In this exercise, we search 12 crystals that contain indium for one with a minimum direct gap of 0.616 eV, to within 0.050 eV. Each candidate is calculated separately with PBE+D3 in CP2K 2026.2. For the geometry, we used structures that had already been relaxed with PBE.

We already know the mean atomic mass of all candidates. They are listed below.

```
candidate   structure  mean atomic mass (u)
GaIn3P4         P-43m                 67.26
ZnIn2Se4        I-42m                 87.27
InHO2          Pmn2_1                 36.96
GaInO3            R3c                 46.51
Al2Ga3InN6         Cm                 38.50
AlGa4In3P8         Pm                 56.13
AlGaIn2S6          Cm                 51.87
Al3Ga2InN6       P3m1                 34.94
GaInO3             Cm                 46.51
Al3Ga2InN6         Cm                 34.94
LiInO2           R-3m                 38.44
AlGaIn2O6          Cm                 42.23
```

Earlier results tell us something useful here: among crystals that contain indium, the minimum direct gap is mostly smaller when the mean atomic mass is higher. The choice of candidates follows this trend.

Starting with Al2Ga3InN6, we get a minimum direct gap of 1.618 eV.

That is too high, so the next candidate should have a higher mean atomic mass: GaIn3P4, with 67.26 u. It gives 0.585 eV.

That meets the target of 0.616 eV within the tolerance, so this is the crystal we wanted.